Picking a crystal with a set formation energy from crystals of space group P-6m2 that contain hydrogen

To find a crystal among 8 crystals of space group P-6m2 that contain hydrogen with a formation energy of −0.0861 eV/atom (within 0.0200 eV/atom), I calculated candidates one at a time using LDA in GPAW. Based on earlier calculations, the candidates have the following mean nearest-neighbour distance:

| candidate | mean nearest-neighbour distance (Å) |
|---|---|
| CaGeH4 | 2.16 |
| CaPbH4 | 2.27 |
| Zn2PH | 2.26 |
| CaYGeH | 2.45 |
| CaSnH4 | 2.27 |
| BaScGeH | 2.47 |
| BaCaH4 | 2.43 |
| CaScGeH | 2.34 |

Going by earlier results for crystals of space group P-6m2 that contain hydrogen, those with a larger mean nearest-neighbour distance mostly have a lower formation energy. This guides which one to try. A first run on CaScGeH yields −0.6427 eV/atom. That is too low, so a crystal with a smaller mean nearest-neighbour distance comes next: CaGeH4, whose mean nearest-neighbour distance is 2.16 Å. It gives −0.0941 eV/atom. This one is within tolerance: CaGeH4 at −0.0941 eV/atom. That makes two runs in all.